### Finding the strain along [001] under uniaxial stress that gives HgPdPb4 (I422) a wanted volume per atom

Using optB88-vdW in SIESTA, the volume per atom of HgPdPb4 (I422) is calculated at several values of the strain along [001] under uniaxial stress until it comes to 27.11 Å³, within 0.01 Å³. The calculations are limited to -2, -1, 0 and +1 %, and no other settings are possible.

A first calculation at -2 % gives 27.05 Å³.

The value so far is too low. Since stretching a crystal usually gives it more volume, the next setting should lie on the side that corrects this, so the next run uses -1 %. It gives 27.11 Å³. That is close enough to the target 27.11 Å³, and the search ends after two runs.